Search over pressure for the wanted volume per atom of Sc2AlP3 (P-6m2)

For Sc2AlP3 (P-6m2), we are looking for the pressure that gives a volume per atom of 16.6 Å³ within 0.1 Å³. Each run is a PET-OMAD-S calculation in UPET. The available settings are 0, 2.5, 5, 7.5 and 10 GPa, and nothing in between can be run.

Starting from 0 GPa, we get 17.8 Å³. Our current value is too high, and pressure lowers the volume per atom. That tells us which side to search, so the next setting was 2.5 GPa, giving 17.4 Å³. The linear estimate from the two most recent runs is about 7.5 GPa, so we went to the nearest available setting, 7.5 GPa. That gives 16.6 Å³. That result falls inside the tolerance, which completes the search.